This brief searches 11 crystals of space group P-3m1 that contain molybdenum for a density of states near the Fermi level of 1.33 states/eV per atom within 0.03 states/eV per atom. Candidates are calculated one by one with WC in FLEUR. The geometries used were relaxed with PBEsol in advance.

The candidates are listed below with their mean atomic mass, which is already known.

| candidate | mean atomic mass (u) |
|---|---|
| Rh3Mo2 | 100.13 |
| NiMo2 | 83.53 |
| RuMo | 98.51 |
| ZrMoN2 | 53.80 |
| TaMoN2 | 76.23 |
| WMoN2 | 76.95 |
| NbMoN2 | 54.22 |
| TiMo2CN2 | 46.63 |
| HfMoN2 | 75.61 |
| TiMoN2 | 42.96 |
| Ti2MoN3 | 38.95 |

For crystals of space group P-3m1 that contain molybdenum, earlier data link a higher mean atomic mass to a higher density of states near the Fermi level in most cases, and this steers the selection.

Starting with WMoN2, the calculated density of states near the Fermi level is 0.43 states/eV per atom.

The last result is too low, so a crystal with a higher mean atomic mass comes next: Rh3Mo2, at 100.13 u. It gives 1.31 states/eV per atom.

The result is close enough to the target, and the search among crystals stops here.